**Finding a crystal with a wanted effective electron mass among crystals that contain antimony**

This part looks for a crystal among 12 crystals that contain antimony whose effective electron mass is 0.38 mₑ, with a tolerance of 0.03 mₑ. Candidates are calculated one after the other with LDA, using FLEUR. The crystal structures used here had been relaxed beforehand with a different method, PBEsol.

For each candidate, the minimum direct gap has been calculated before, and the values are given in the table below.

```json
[
  {"candidate": "Mg2SbCl (P3m1)", "minimum direct gap (eV)": 0.75},
  {"candidate": "AlGa3SbP3 (R3m)", "minimum direct gap (eV)": 0.41},
  {"candidate": "Na3Sb (Fm-3m)", "minimum direct gap (eV)": 0.37},
  {"candidate": "Sr2SbCl (P3m1)", "minimum direct gap (eV)": 1.08},
  {"candidate": "K2TaSbO6 (Fm-3m)", "minimum direct gap (eV)": 2.58},
  {"candidate": "ZrCoSb (half-Heusler)", "minimum direct gap (eV)": 1.77},
  {"candidate": "TaSbN2O (Fmmm)", "minimum direct gap (eV)": 0.35},
  {"candidate": "Al2InSb3 (P3m1)", "minimum direct gap (eV)": 0.51},
  {"candidate": "Al3Sb2As (Imm2)", "minimum direct gap (eV)": 1.05},
  {"candidate": "Al2SbAs (R3m)", "minimum direct gap (eV)": 0.33},
  {"candidate": "OsSb2 (Pnnm)", "minimum direct gap (eV)": 0.76},
  {"candidate": "Ca3SbN (Pm-3m)", "minimum direct gap (eV)": 0.32}
]
```

Previous results for crystals that contain antimony indicate that the effective electron mass is mostly larger where the minimum direct gap is larger. This relation guided the search. For the first candidate, TaSbN2O, the calculated effective electron mass is 0.21 mₑ. The result lies below the target, so Mg2SbCl is tried next, as its minimum direct gap is larger (0.75 eV). It gives 0.19 mₑ. The result for Mg2SbCl does not follow the rule of thumb and lies further from the target. This means that other things besides the minimum direct gap play a part, and the search goes on. Since the result is below the target, a crystal with a larger minimum direct gap is chosen next. This is Al3Sb2As, whose minimum direct gap is 1.05 eV, and it gives 0.36 mₑ. This matches the target of 0.38 mₑ within the tolerance, so the search among the crystals ends here.